This section describes how I searched 9 crystals of space group P-6m2 that contain hafnium for a density of states near the Fermi level of 0.99 states/eV per atom (within 0.04 states/eV per atom), computing the density of states near the Fermi level for each candidate in turn with LDA in SIESTA.

Each candidate's volume per atom was already available from earlier calculations. I list them here.

| candidate | volume per atom (Å³) |
|---|---|
| HfTaN2 | 10.639 |
| HfTi3 | 17.347 |
| HfNb3 | 18.329 |
| Zr3Hf | 21.534 |
| Hf2CN | 11.599 |
| Sc3Hf | 21.828 |
| HfTeSe | 25.586 |
| HfTa3 | 18.148 |
| Zr3HfN4 | 11.521 |

To choose among the candidates, I relied on earlier results for crystals of space group P-6m2 that contain hafnium: in these, the density of states near the Fermi level is mostly higher where the volume per atom is larger. The first candidate is Sc3Hf, whose density of states near the Fermi level comes out as 1.72 states/eV per atom. Because this is too high, I picked HfTi3 next, with a smaller volume per atom (17.347 Å³). The calculation yields 1.02 states/eV per atom. This crystal is therefore the one I was looking for.